Finding a target effective hole mass among crystals of space group I-4 that contain arsenic

Among 15 crystals of space group I-4 that contain arsenic, the question is which has an effective hole mass of 0.246 mₑ, within 0.007 mₑ. To answer it, candidates are calculated in turn with r2SCAN in the unnamed code.

The following table collects the band gap of the candidates from earlier calculations.

| candidate | band gap (eV) |
|---|---|
| Zn2SiGeAs4 | 1.0 |
| ZnAlGaSiAs4 | 1.6 |
| MgZnGe2As4 | 0.8 |
| Cd2SiGeAs4 | 0.6 |
| Mg2GeSnAs4 | 1.1 |
| MgBeGe2As4 | 0.9 |
| Al5Sb4As | 1.5 |
| MgBeSi2As4 | 1.5 |
| BeCdSi2As4 | 1.4 |
| Al4GaAs5 | 1.8 |
| Mg2SiGeAs4 | 1.5 |
| Zn2GeSnAs4 | 0.5 |
| Al5AsP4 | 1.9 |
| ZnCdSi2As4 | 1.3 |
| Be2GeSnAs4 | 0.9 |

Earlier data on crystals of space group I-4 that contain arsenic show a tendency that helps here. Those with a larger band gap mostly also have a larger effective hole mass, and the next candidate is chosen accordingly.

For BeCdSi2As4, the first candidate, the calculated effective hole mass is 0.224 mₑ. The result falls short, and the next choice is Al5Sb4As, whose band gap of 1.5 eV is larger. It yields 0.216 mₑ. With Al5Sb4As the value moved away from the target. The band gap is a useful guide but not a complete one, so we continue. Since the result lies below the target, we turn to a crystal with a larger band gap. This is ZnAlGaSiAs4, at 1.6 eV, and it gives 0.220 mₑ. Since the result lies below the target, we turn to a crystal with a larger band gap. This is Al4GaAs5, at 1.8 eV, and it gives 0.241 mₑ. With this result the search is complete, and this is the crystal that was looked for.